Among 11 films with (100) faces, one with an electron affinity of 0.84 eV is sought. The tolerance is 0.10 eV. Candidates are calculated one after another with AM05 in SIESTA.

Earlier calculations give the mean nearest-neighbour distance for every candidate. They are listed below.

```
candidate        crystal structure                     film  mean nearest-neighbour distance (Å)
NbCuO3(100)                   C2/m                    7.6 Å                                 1.84
Si3Sn2C(100)                  Imm2                   11.2 Å                                 2.16
Cs5Sr2Sb3(100)              I4/mmm                   11.7 Å                                 3.58
Ga2O3(100)                       –  12 Å, Ga at the surface                                 1.88
Zn5TeSe2S2(100)              I-4m2                    8.1 Å                                 2.39
ZrHfO4(100)                   P2_1                   10.1 Å                                 2.05
TiSnO4(100)                  I-4m2                    7.8 Å                                 1.93
GaIn4As4P(100)               I-4m2                    8.4 Å                                 2.57
SrZnNF(100)                 P4/nmm                    5.5 Å                                 2.17
Ga3InO6(100)                     –  12 Å, In at the surface                                 1.90
Cd2SeS(100)                 Pmn2_1                    8.6 Å                                 2.52
```

Within films with (100) faces, the electron affinity is mostly smaller where the mean nearest-neighbour distance is larger. This rule from earlier results directs the search.

Candidate 1 is GaIn4As4P(100), with an electron affinity of 3.80 eV. This is above the target. The next crystal is Cs5Sr2Sb3(100), whose mean nearest-neighbour distance of 3.58 Å is larger. It gives 0.88 eV. Cs5Sr2Sb3(100) meets the target with 0.88 eV. The search took two runs.